For Al8Cu3Pt (C222), we search for the biaxial strain in the (001) plane that gives a volume per atom of 15.18 Å³, within 0.02 Å³, using PET-OMat-S as implemented in UPET. We compute this quantity only at -1.5, -0.75, 0, +0.75 and +1.5 %.

At 0 %, the calculation yields 15.35 Å³. The value so far is too high. Since stretching a crystal usually gives it more volume, the next run uses -1.5 %, which gives 15.14 Å³.

Since the results at -1.5 % and 0 % bracket the target, we choose -0.75 %, between them, and obtain 15.24 Å³. Between -1.5 % and -0.75 %, two adjacent settings, the result passes through the target of 15.18 Å³ without either run landing within the tolerance. The better of the two is -1.5 %, at 15.14 Å³. A linear estimate puts the crossing at roughly -1.20 %.